Sought is the strain along [100] under uniaxial stress at which Ta3NbP4 (Pm) has a uniaxial stress of −2.3 GPa (within 0.4 GPa). Calculations with PBEsol in SIESTA 5.4.2 are used for this. The runs are restricted to -2.4, -1.2, +1.2 and +2.4 %.

The search is started at +1.2 %, where 1.8 GPa results. Because more stretching needs more tensile stress, a value that is too high indicates on which side the next setting should lie. The setting −1.2 % was taken and yielded −2.3 GPa. Since the tolerance is satisfied, the search stops at this point, after two runs.